Required biaxial strain in the (001) plane for a given minimum direct gap of BiF3 (Pnma)

I need the biaxial strain in the (001) plane at which BiF3 (Pnma) has a minimum direct gap of 4.565 eV, with a tolerance of 0.005 eV. To find it I ran PBE calculations in VASP at several settings. For this check, calculations are possible at -4.5, -3, -1.5 and 0 % only, and I cannot add intermediate settings.

The first run, at 0 %, gives 4.641 eV. The first run was at the end of the setting range, and its value was too high. With only one direction left, I moved to -1.5 %, which gave 4.601 eV. A linear estimate from the last two points puts the target near -2.8 %. I ran the closest setting, -3 %, and got 4.566 eV. That is within tolerance, so I stopped there.